The 16 point defects in crystals that contain zinc considered here are calculated one at a time with SevenNet-l3i5+D3(BJ) in SevenNet, until one gives a defect formation energy of 7.49 eV within 0.20 eV. Values of the outward shift of the neighbours from earlier calculations are given for each candidate in the table below.

| candidate | crystal structure | defect | mean outward shift of neighbours (Å) |
|---|---|---|---|
| Rb2CaZnF6 | P4/mmm | F vacancy (next to 1 Zn), cell of 29 atoms | 0.0 |
| MgZn2O3 | P3m1 | O vacancy (site 5 of 6), cell of 35 atoms | -0.2 |
| Zn3CdSn2O8 | Imm2 | O vacancy (next to 1 Cd, 1 Sn and 2 Zn), cell of 27 atoms | -0.1 |
| Zn6TeSe4S | P3m1 | Se vacancy (site 3 of 4), cell of 35 atoms | -0.4 |
| MgZnO2 | Cm | Mg vacancy (site 1 of 3), cell of 23 atoms | 0.2 |
| Zn5CdS6 | P3m1 | S vacancy (site 1 of 6), cell of 35 atoms | -0.1 |
| Mg4ZnO5 | R-3m | Mg vacancy (site 2 of 2), cell of 39 atoms | 0.1 |
| MgZnCdO3 | P2_1/m | Zn-on-Mg antisite, cell of 24 atoms | 0.0 |
| MgZn6Te2Se5 | R3m | Se vacancy (site 3 of 5), cell of 41 atoms | -0.4 |
| Mg3ZnF8 | Immm | F vacancy (site 2 of 3), cell of 35 atoms | -0.2 |
| Mg3ZnO4 | Pm-3m | O vacancy (next to 6 Mg), cell of 31 atoms | 0.0 |
| ScZnInO4 | R3m | Zn vacancy, cell of 27 atoms | 0.2 |
| Zn2TeSe | R3m | Se vacancy, cell of 27 atoms | -0.1 |
| MgZnTe2 | Pmn2_1 | Mg vacancy, cell of 31 atoms | -0.3 |
| Zn3HgS4 | P-4m2 | Zn vacancy (site 1 of 2), +1.2% biaxial strain in the (001) plane, cell of 31 atoms | -0.2 |
| Zn3CdO4 | P3m1 | O vacancy (site 1 of 4), cell of 31 atoms | -0.2 |

Within point defects in crystals that contain zinc, earlier work shows that a higher defect formation energy is mostly found together with a larger outward shift of the neighbours, and candidates are chosen accordingly.

The search begins with the F vacancy in Mg3ZnF8, which gives 6.24 eV. With the result below the target, the O vacancy in Zn3CdSn2O8 follows, having an outward shift of the neighbours of -0.1 Å, which is larger. Its result is 3.56 eV. With the O vacancy in Zn3CdSn2O8, the search moves away from the target despite the rule of thumb, indicating that more than the outward shift of the neighbours matters. With the result below the target, the Mg vacancy in MgZnO2 follows, having an outward shift of the neighbours of 0.2 Å, which is larger. Its result is 8.35 eV. Drawing a straight line through the two latest results gives an outward shift of the neighbours of roughly 0.1 Å. The Mg vacancy in Mg4ZnO5, with 0.1 Å, is nearest among those remaining and returns 7.56 eV. This crystal meets the target within the tolerance and is the one sought, found after four runs.